At which share of Fe replaced by Ru does the formation energy of MnFeAs (P-62m) reach -0.255 eV/atom, give or take 0.001 eV/atom? Calculations with SevenNet-l3i5 in SevenNet can answer that. The possible settings are 0, 33.3, 66.7 and 100 %. Runs at other values are not an option.

The search opens at 66.7 %, with a result of -0.250 eV/atom. It is too high so far, but one run alone cannot tell us which way to move. A second run at 100 % gives -0.232 eV/atom. The result moved away from the target, so we turn around and try 33.3 %, which gives -0.254 eV/atom. With this result inside the tolerance, the search is complete after three runs.